# Pressure as a control parameter for the density of AlNi (CsCl type)

Calculations with LDA in CP2K 2026.2 are used to locate the pressure at which AlNi (CsCl type) has a density of 6.571 g/cm³, within 0.010 g/cm³. Calculations are available only at 0, 2, 4 and 8 GPa.

The initial run is made at 0 GPa and gives 6.322 g/cm³. It is known that pressure raises the density. Given a result that is too low, the search continued with 2 GPa, which gave 6.388 g/cm³. A straight line through the last two runs reaches the target at about 7.5 GPa. The nearest available setting is 8 GPa, which gives 6.574 g/cm³. This lies within the tolerance, and the search ends after three runs.